The question considered here is at which pressure the mean nearest-neighbour distance of HfNb7C2N6 (Pmm2) reaches 2.181 Å, to within 0.001 Å. It is answered by calculations with PBE in VASP. Only the settings 0, 5, 10 and 15 GPa are accessible to calculation.

The search begins at 0 GPa, where the value obtained is 2.211 Å. The value obtained so far is too high. Since pressure usually brings the atoms closer together, the next run is made at 10 GPa, which gives 2.191 Å. According to a straight line through the last two points, the target lies at about 15.0 GPa. Of the available settings, 15 GPa is nearest. It yields 2.182 Å. The result is thus close enough to the target, and the search is complete after three runs.